A screen of crystals of space group P3m1 for a given band gap

The aim is to find, among 15 crystals of space group P3m1, one with a band gap of 0.496 eV (tolerance 0.100 eV). Candidates are calculated one by one using WC in ABINIT.

Earlier calculations give the following values of volume per atom for the candidates:

| candidate | volume per atom (Å³) |
|---|---|
| GaBN2 | 8.587 |
| Al2SbAs | 25.924 |
| Si5Ge | 20.424 |
| AlGa2SbAs2 | 24.831 |
| AlAgS2 | 17.970 |
| GaIn3N4 | 14.529 |
| AlGa2As2P | 21.911 |
| ScBN2 | 9.995 |
| AlInP2 | 22.835 |
| LiInTe2 | 29.231 |
| CdZnS2 | 21.888 |
| InBN2 | 10.438 |
| GaAlN2 | 10.950 |
| AlSbP2 | 25.239 |
| Si5Sn | 22.165 |

Earlier results for crystals of space group P3m1 show that those with a larger volume per atom mostly have a smaller band gap, and this guided the choice of candidates.

1. A first calculation for ScBN2 returns 1.969 eV.
2. The value is above the target, so Si5Ge is chosen for its larger volume per atom of 20.424 Å³. Its result is 0.442 eV.

The result lies within the tolerance, which makes this the crystal being looked for.